We next determine the biaxial strain in the (001) plane that gives TiSi3O8 (P2/m) a mean nearest-neighbour distance of 1.808 Å, within 0.001 Å, through a series of r2SCAN calculations in VASP. Runs are available at 0, +0.5, +1 and +1.5 % and at no other settings.

The first run, at 0 %, gives 1.797 Å. The value so far is too low. Since stretching a crystal usually moves its atoms apart, the next run moved to +0.5 %, which gave 1.801 Å. Following a straight line through the two most recent runs, we expect the target around +1.38 %. At +1.5 %, the nearest available setting, we obtain 1.809 Å. This meets the target of 1.808 Å within the tolerance, which concludes the search.